# The maximum zone-centre phonon frequency without LO shift of crystals that contain gallium and the search for a match

Among 9 crystals that contain gallium, we seek one whose maximum zone-centre phonon frequency without LO shift is 455 cm⁻¹, within 20 cm⁻¹. Calculations with PBEsol in VASP 6.6.1 check the candidates one at a time.

Earlier calculations supply one number per candidate: its bulk modulus. The table gives these numbers.

```
candidate,structure,bulk modulus (GPa)
LiGa2Pt,Heusler,119
YGaO3,P6_3/mmc,174
GaAuHg2Te4,I-4,48
AlGaHgO4,R3m,170
Ga2SbAs,Pmn2_1,58
GaAlP2,Pmn2_1,86
Ga2Pd,antifluorite,109
Ga2AsP,I-42d,77
GaCuAg,P3m1,113
```

Earlier results for crystals that contain gallium show a pattern. Those with a higher bulk modulus mostly have a higher maximum zone-centre phonon frequency without LO shift. This guides the choice of the next candidate. The first candidate is Ga2AsP. Its maximum zone-centre phonon frequency without LO shift comes out at 364 cm⁻¹. The result is below the target. We turn to a crystal with a higher bulk modulus: GaAlP2, at 86 GPa. Its result is 442 cm⁻¹. That is close enough to 455 cm⁻¹. The search among the crystals ends here.